# Search among crystals that contain yttrium for a given effective electron mass

Target: an effective electron mass of 0.84 mₑ, within 0.04 mₑ, among 11 crystals that contain yttrium. Each candidate is calculated separately with PBE in Quantum ESPRESSO. All structures had been relaxed with PBEsol before these calculations. The minimum direct gap of each candidate, known from earlier calculations, is listed below.

```
candidate,structure,minimum direct gap (eV)
Y2SiGeO7,Cm,4.6
Y3TaO7,C222_1,3.9
Y2GaN3,I4/mmm,0.8
YNbO4,Cmmm,2.5
La2YScO6,P2_1/c,4.3
YAlN2,P3m1,2.5
Y3Sc2InN6,P2/m,0.6
CsYF4,R-3m,7.3
Y2GaBN4,P3m1,1.2
YAlO3,R32,4.4
YScGaN3,P3m1,1.8
```

For crystals that contain yttrium, earlier results indicate that the effective electron mass is mostly larger when the minimum direct gap is larger. This is used to select candidates.

The first candidate is Y3Sc2InN6. Its effective electron mass comes out as 0.26 mₑ. This is too low, so a crystal with a larger minimum direct gap is next: YNbO4, with a minimum direct gap of 2.5 eV. It gives 0.86 mₑ. With a deviation from 0.84 mₑ inside the tolerance, this crystal is the one sought.